**Pressure as a means of setting the Debye temperature of RuSe2 (Pa-3)**

The question addressed here is what pressure gives RuSe2 (Pa-3) a Debye temperature of 460 K, within 1 K. It is answered by a sequence of PBEsol calculations in VASP. Calculations are available only at the following settings: 0, 1.5, 3, 4.5 and 6 GPa.

The search begins at 0 GPa, where the result is 449 K.

At the extreme setting used first, the value was too low. This leaves only the settings on one side to be tried. The run at 1.5 GPa gives 453 K.

From the last two runs, a linear estimate puts the target at about 4.1 GPa. Of the settings available, 4.5 GPa lies closest, and there the result is 460 K.

The deviation from the target is within the tolerance, and the search stops here.